Which biaxial strain in the (0001) plane gives the wanted mean nearest-neighbour distance for ScGe2SbTe5 (P3m1)

The mean nearest-neighbour distance of ScGe2SbTe5 (P3m1) should come to 2.9351 Å, within 0.0010 Å. The question is which biaxial strain in the (0001) plane achieves this. Runs with rev-vdW-DF2 in Quantum ESPRESSO 7.5 are used to find out. Only -1, -0.5, 0, +0.5 and +1 % can be used. Other settings are not available for runs.

At 0 %, the first calculation gives 2.9295 Å. So far the result is too low. Since stretching a crystal usually moves its atoms apart, the search moves to +1 %. That run gives 2.9402 Å. The last two runs define a straight line. It meets the target near +0.52 %. The run is made at +0.5 %, the nearest setting, and gives 2.9345 Å. The result meets the target of 2.9351 Å within the tolerance. The search stops after three runs.

All runs are collected below. The order is the order of calculation.

```json
[
  {"strain (%)": 0, "mean nearest-neighbour distance (Å)": 2.9295},
  {"strain (%)": 1, "mean nearest-neighbour distance (Å)": 2.9402},
  {"strain (%)": 0.5, "mean nearest-neighbour distance (Å)": 2.9345}
]
```